Which of the films that contain mercury has the wanted electron affinity

There are 17 films that contain mercury to choose from. The target is an electron affinity of 4.437 eV, with a tolerance of 0.100 eV. The candidates are calculated one after another with HSE06@PBE in GPAW. The structures used here come from an earlier relaxation with PBE. For each candidate, the band gap is already known from earlier work. The table shows these values.

```
candidate            crystal structure                     film  band gap (eV)
CdHgTeS(11-20)                       –   8 Å, Te at the surface          1.379
Zn2CdHgS4(11-20)                  P3m1                    8.0 Å          2.559
Hg3Te2Se(110)                        –  14 Å, Se at the surface          0.499
ZnCdHgTe3(010)                      Cm                    9.2 Å          1.785
Zn3CdHg2Se6(010)                    Cm                   19.0 Å          1.347
Hg3TeSe2(110)                        –   7 Å, Se at the surface          0.985
HgWTeO6(100)                   P-42_1m                    5.3 Å          4.397
Cs2HgO2(110)                    I4/mmm                    6.4 Å          3.542
Mg2CdHgTe4(010)                     Cm                    4.7 Å          2.763
ZnCdHg2S4(010)                      Cm                    8.2 Å          2.072
HgTe(10-10)                     P3_221                   13.7 Å          1.264
MgZn3CdHgO6(10-10)                   –  10 Å, Hg at the surface          2.577
BaHgO2(11-20)                     R-3m                    6.3 Å          3.442
HgSe(10-10)                     P3_221                    8.7 Å          1.788
Cd3Hg3Te2Se4(11-20)                  –   7 Å, Se at the surface          1.317
Cd2HgSeS2(11-20)                  P3m1                    6.4 Å          2.111
MgHgS2(11-20)                      R3m                    6.2 Å          2.666
```

Earlier results for films that contain mercury show a trend. Those with a larger band gap mostly have a smaller electron affinity. We use this to guide the choice.

The first crystal to be calculated is HgWTeO6(100). It gives 3.863 eV.

Since the value is too low, the search moves to a smaller band gap. The next candidate is Cs2HgO2(110), with 3.542 eV. It gives 1.195 eV.

The result for Cs2HgO2(110) moved away from the target, against the rule of thumb. So the band gap is not all that counts. The search continues. Since the value is too low, the search moves to a smaller band gap. The next candidate is Hg3Te2Se(110), with 0.499 eV. It gives 5.013 eV.

A straight line through the last two results puts the target at a band gap of about 0.958 eV. Of the remaining candidates, Hg3TeSe2(110) comes nearest, with 0.985 eV. It gives 4.815 eV.

The last two results define a straight line. On this line, the target lies at a band gap of about 1.913 eV. The next candidate is HgSe(10-10), with 1.788 eV. It gives 4.376 eV.

This crystal meets the target. No further candidates need to be checked.